From a set of 14 films with (11-20) faces, a crystal with an electron affinity of 3.22 eV, within 0.07 eV, is to be found. For this, PBE calculations in GPAW 26.7.0 are carried out on one candidate after another. All calculations used structures that had previously been relaxed with PBEsol.

Earlier calculations provide the band gap for every candidate. These values are given in the following table.

```
candidate            crystal structure                    film  band gap (eV)
CsRbTiF6(11-20)                   P3m1                  12.1 Å           4.55
MgTiIn2N4(11-20)                 P-6m2                   3.5 Å           0.62
Al2CO(11-20)                       R3m                   8.1 Å           0.18
InAuTe2(11-20)                     R3m                   4.5 Å           1.38
Zn5Si5C5S3O2(11-20)                  –   8 Å, O at the surface           0.54
Zn2PI(11-20)                       R3m                   6.0 Å           2.06
NaBiSe2(11-20)                     R3m                   4.9 Å           1.45
Al2GaSb3(11-20)                      –  9 Å, Sb at the surface           0.67
KTlBr2(11-20)                    P-3m1                   4.5 Å           3.40
AlGa2As2P(11-20)                  P3m1                   5.9 Å           0.30
LiTaO3(11-20)                      R3c                   7.7 Å           3.11
CdHgS2(11-20)                     P3m1                   8.3 Å           1.43
RbTiPBr2(11-20)                  P-6m2                   6.3 Å           1.38
Ge2TeS(11-20)                      R3m                   4.0 Å           0.96
```

Among films with (11-20) faces, earlier results indicate that a larger band gap mostly goes with a smaller electron affinity. The search uses this as a guide.

The first candidate is InAuTe2(11-20), with a calculated electron affinity of 3.73 eV. To bring the result down, a candidate with a larger band gap is needed. The next calculation is for LiTaO3(11-20), with a band gap of 3.11 eV, and gives 3.86 eV. The result for LiTaO3(11-20) moved away from the target, contrary to the rule of thumb, which shows that the band gap is not the only factor. The search continues. Because the result lies above the target, the choice falls on a crystal with a larger band gap, namely CsRbTiF6(11-20) (4.55 eV). The calculated value is 3.20 eV. This lies within the tolerance, and the crystal is accordingly the one being looked for.